Screening crystals of space group C2/m that contain oxygen by transverse speed of sound

We search 13 crystals of space group C2/m that contain oxygen for a transverse speed of sound of 4.35 km/s, within 0.10 km/s. Each candidate is calculated in turn with PBEsol in VASP. We already have the mean atomic mass for every candidate, as follows.

| candidate | mean atomic mass (u) |
|---|---|
| Na2LiCo3O6 | 27.14 |
| Sc2AlAg3O6 | 44.71 |
| Li3AlGa2O6 | 23.60 |
| Si2GeSnO8 | 31.29 |
| Y2Hf2O7 | 58.80 |
| ZrSi2GeO8 | 29.00 |
| Mg4ZnO5 | 24.26 |
| Si3GeO8 | 23.74 |
| NaLiAl2O4 | 18.49 |
| MgV2O6 | 24.69 |
| GeSn3O8 | 46.40 |
| Ga2O3 | 37.49 |
| MgAs2O6 | 30.02 |

The choice is guided by earlier results for crystals of space group C2/m that contain oxygen. In these, the transverse speed of sound is mostly lower where the mean atomic mass is higher.

First candidate: Sc2AlAg3O6. Result: 2.81 km/s. This is too low. A crystal with a lower mean atomic mass is next: MgAs2O6, with 30.02 u. It gives 3.02 km/s. The value is below the target, so we pick a lower mean atomic mass. NaLiAl2O4 has 18.49 u and gives 5.41 km/s. A linear estimate from the last two results gives a mean atomic mass of about 23.60 u. The closest remaining candidate is Li3AlGa2O6 (23.60 u), which gives 4.40 km/s. This crystal matches the target. No further candidates are needed.